# Matching a required minimum direct gap within a set of crystals that contain niobium

Among 13 crystals that contain niobium, one is sought whose minimum direct gap equals 0.7 eV within 0.1 eV. The candidates are calculated one after the other with PBEsol in Quantum ESPRESSO.

The table below lists the mean nearest-neighbour distance of each candidate, as obtained in earlier calculations.

```
candidate	mean nearest-neighbour distance (Å)
LiNbO3 (cubic perovskite)	2.12
LaYNb2O8 (C2)	1.96
Ba2YNbO6 (P4/mmm)	2.21
YNbO4 (P2_1/c)	2.01
NbRhSi (half-Heusler)	2.53
LiNbO3 (R-3)	1.94
KCaNbSnO6 (F-43m)	2.15
KLiNb2O6 (R32)	2.07
Sr2NbSbO6 (Pmm2)	2.06
Li2NbSbO6 (Amm2)	1.90
NbRhGe (half-Heusler)	2.56
NbRhSn (half-Heusler)	2.66
KNaNb2O6 (R3)	2.05
```

Among crystals that contain niobium, the minimum direct gap has in earlier results mostly fallen as the mean nearest-neighbour distance rises, and the search is guided accordingly.

Starting with KLiNb2O6, the calculated minimum direct gap is 2.0 eV.

As the value exceeds the target, the next candidate should have a larger mean nearest-neighbour distance. This is NbRhSi, at 2.53 Å, which gives 0.8 eV.

NbRhSi meets the target with 0.8 eV, after two runs in total.